Screening of films that contain gallium by ionisation energy

We search 9 films that contain gallium for an ionisation energy of 4.570 eV, within 0.030 eV, calculating one candidate at a time with PBE+D4 in CP2K 2026.2. All calculations start from structures relaxed with PBEsol. For each candidate, the band gap from earlier calculations is given in the table.

```
candidate        crystal structure    film  band gap (eV)
GaB2As3(110)                Cmc2_1  16.1 Å            0.8
GaIn4As5(11-20)                R3m   8.5 Å            1.0
GaAl3N4(11-20)                P3m1   4.7 Å            1.9
GaP(110)               zinc blende   3.8 Å            1.8
GaBP2(11-20)                  P3m1   3.5 Å            1.3
AlGaPN(11-20)                 P3m1   5.3 Å            1.1
GaInSb2(11-20)                 R3m   4.5 Å            1.0
AlGa4As5(100)                  I-4  13.5 Å            0.8
GaIn2As2N(100)                Imm2   3.8 Å            1.6
```

Since earlier results for films that contain gallium mostly pair a larger band gap with a higher ionisation energy, the candidates are chosen accordingly.

For the first candidate, GaAl3N4(11-20), the ionisation energy comes out as 5.449 eV. Being above the target, this calls for a smaller band gap. GaIn4As5(11-20), at 1.0 eV, gives 4.798 eV. This lies above the target. With its smaller band gap of 0.8 eV, GaB2As3(110) is calculated next and gives 4.569 eV. This result lies within the tolerance, so this crystal is the one looked for.